Task: find, among 12 crystals that contain lanthanum, a crystal whose density of states near the Fermi level is 0.12 states/eV per atom (tolerance 0.02 states/eV per atom). Method: SCAN, program: VASP 6.6.1, one candidate per run. The crystal structures had been relaxed with r2SCAN beforehand. The mean atomic mass is already known for each candidate and is listed below.

| candidate | structure | mean atomic mass (u) |
|---|---|---|
| La2TiRuO6 | P4/mmm | 52.3 |
| LaAu | Cmcm | 167.9 |
| LaAg2 | P6/mmm | 118.2 |
| La2CuO4 | I4/mmm | 57.9 |
| LaYPt4Si4 | Cmmm | 112.0 |
| LaGa2 | P6/mmm | 92.8 |
| KLaRu2O6 | P4/mmm | 47.6 |
| LaIn2 | Imma | 122.8 |
| LaZnAuAs2 | P3m1 | 110.2 |
| LaTiAl2O6 | P4/mmm | 33.7 |
| LiLaRu2O6 | P4/mmm | 44.4 |
| NaLaRu2O6 | P4/mmm | 46.0 |

In earlier results for crystals that contain lanthanum, the mean atomic mass and the density of states near the Fermi level mostly rise together: a higher mean atomic mass, a higher density of states near the Fermi level. This trend guides the search among the candidates.

The first candidate is LaIn2. Its density of states near the Fermi level comes out at 0.70 states/eV per atom.

The last result is too high, so the next candidate has a lower mean atomic mass: LaTiAl2O6, with 33.7 u. It gives 0.13 states/eV per atom.

This is the crystal that was looked for. The search took two runs.